This section describes how I searched 11 titanium-doped crystals that contain carbon for a substitution energy of -0.29 eV (within 0.05 eV), computing the substitution energy for each candidate in turn with MACE-MPA-0 in MACE.

Earlier calculations provide the distance to the site's neighbours for each candidate, as listed in the following table.

```
candidate  crystal structure                      defect  mean distance to neighbours (Å)
HfNbCN                   R3m  Ti-doped, cell of 28 atoms                             2.22
Sc4C3                  I-43d  Ti-doped, cell of 56 atoms                             2.11
HfTaNbC3                I4mm  Ti-doped, cell of 30 atoms                             2.24
HfTaC2                  R-3m  Ti-doped, cell of 28 atoms                             2.25
Ta4NbC5                 C2/m  Ti-doped, cell of 30 atoms                             2.22
Ta3Nb2VC3               P3m1  Ti-doped, cell of 36 atoms                             2.15
Hf2CN                  P-3m1  Ti-doped, cell of 36 atoms                             2.27
TaVC2                   R-3m  Ti-doped, cell of 28 atoms                             2.18
ZrHf2CN2                P3m1  Ti-doped, cell of 24 atoms                             2.26
ZrNbC2                  R-3m  Ti-doped, cell of 28 atoms                             2.24
Hf2CO                   R-3m  Ti-doped, cell of 28 atoms                             2.27
```

In earlier results for titanium-doped crystals that contain carbon, the ones whose distance to the site's neighbours is larger mostly have a substitution energy that is higher. This trend, which I apply only within titanium-doped crystals that contain carbon, guided the choice.

The first candidate is Ti-doped HfNbCN, whose substitution energy comes out as 0.30 eV.

The value is above the target. Moving to a smaller distance to the site's neighbours, I calculated Ti-doped Ta3Nb2VC3, whose distance to the site's neighbours is 2.15 Å, and found -0.32 eV.

This crystal is therefore the one I was looking for.